# Selecting a crystal from crystals that contain indium by its formation energy

Among 9 crystals that contain indium, we seek one whose formation energy equals -0.837 eV/atom within 0.090 eV/atom, evaluating the candidates one after another with MACE-MPA-0 in MACE. For each candidate, the volume per atom has already been calculated, and these values are collected in the following table.

| candidate | volume per atom (Å³) |
|---|---|
| Ga5InAs2N8 (P-42m) | 13.4 |
| LuAlGaInO6 (Cm) | 11.9 |
| InAu3Sb2 (I4/mmm) | 24.0 |
| GaIn2BTe6 (P-6m2) | 30.4 |
| InSbTe2O2 (Cmmm) | 23.5 |
| Ti3In (Pm-3n) | 18.2 |
| AlGaIn6P8 (Amm2) | 20.3 |
| YGaInN3 (P3m1) | 12.5 |
| MgHfIn2O6 (P-6m2) | 13.1 |

Earlier results for crystals that contain indium show that those with a larger volume per atom mostly have a higher formation energy, and this guided the choice of candidates.

1. Starting with Ga5InAs2N8, the calculated formation energy is 0.004 eV/atom.
2. The result is above the target, so LuAlGaInO6, with a smaller volume per atom of 11.9 Å³, is calculated next and gives -2.574 eV/atom.
3. A straight line through the last two results puts the target at a volume per atom of about 12.9 Å³. Of the remaining candidates, MgHfIn2O6 comes closest (13.1 Å³), and it gives -2.330 eV/atom.

The guiding rule, applied to the results gathered so far, narrows the volume per atom of the wanted crystal to the range from 13.1 Å³ to 13.4 Å³. None of the candidates left to try falls within it, so the screening stops short of its aim, the nearest value being the 0.004 eV/atom found for Ga5InAs2N8.